The question here is which of 10 crystals that contain copper has a formation energy of -0.3761 eV/atom, within 0.0200 eV/atom, where the formation energy is calculated with PBE in VASP one candidate at a time.

The table below collects the mean nearest-neighbour distance for every candidate, taken from earlier calculations.

| candidate | structure | mean nearest-neighbour distance (Å) |
|---|---|---|
| MgCu3 | Cmmm | 2.6294 |
| Zn4Cr3Cu | Im-3m | 2.6380 |
| MgCu2SeS2 | P3m1 | 2.3413 |
| AlNiCuAu | F-43m | 2.6135 |
| Cu2Te | Imm2 | 2.5248 |
| Cu2AuPdSn4 | P2/m | 2.7099 |
| Ni2CuW | Heusler | 2.5190 |
| Cu4SiCO6 | C2 | 1.6088 |
| Al8CoCu2Pt | C222 | 2.5094 |
| In8CoCuPd2 | P422 | 2.7776 |

Among crystals that contain copper, a larger mean nearest-neighbour distance has mostly gone together with a higher formation energy in earlier results. We use this to choose the next candidate.

A first calculation for Cu2Te gives a formation energy of 0.1045 eV/atom. Because the result is too high, we choose MgCu2SeS2 next, whose mean nearest-neighbour distance of 2.3413 Å is smaller. Its value is -0.4522 eV/atom. Because the result is too low, we choose Al8CoCu2Pt next, whose mean nearest-neighbour distance of 2.5094 Å is larger. Its value is -0.3646 eV/atom. Since the result agrees with the target value, -0.3761 eV/atom, within the tolerance, this is the crystal we wanted.